The task is to find which of 8 crystals that contain selenium has a shear modulus of 34.0 GPa, within 0.6 GPa. The shear modulus is calculated for one candidate at a time with MACE-MPA-0+D3(BJ) in MACE 0.3.16.

Values of volume per atom for each candidate, from earlier calculations, are listed below.

<table>
<tr><th>candidate</th><th>volume per atom (Å³)</th></tr>
<tr><td>Hf3Se5S (P31m)</td><td>23.432</td></tr>
<tr><td>ZnCd4TeSe4 (R3m)</td><td>28.803</td></tr>
<tr><td>In4TeSe2S (R3m)</td><td>30.375</td></tr>
<tr><td>Mg2Zn4Se5S (P3m1)</td><td>23.362</td></tr>
<tr><td>MgZn3CdSe5 (R3m)</td><td>24.602</td></tr>
<tr><td>Cd3Hg3Se5S (P3m1)</td><td>28.685</td></tr>
<tr><td>Y4Cu4Se3SO4 (I4mm)</td><td>15.771</td></tr>
<tr><td>Zn2CdHgSe3S (Pm)</td><td>24.890</td></tr>
</table>

Earlier results for crystals that contain selenium show that those with a larger volume per atom mostly have a lower shear modulus. This guides the choice of candidates.

Starting with Mg2Zn4Se5S, the result is 21.9 GPa.

Since the value is below the target, Y4Cu4Se3SO4 is chosen next for its smaller volume per atom of 15.771 Å³. It yields 34.2 GPa.

This is the required crystal. The search is complete after two runs.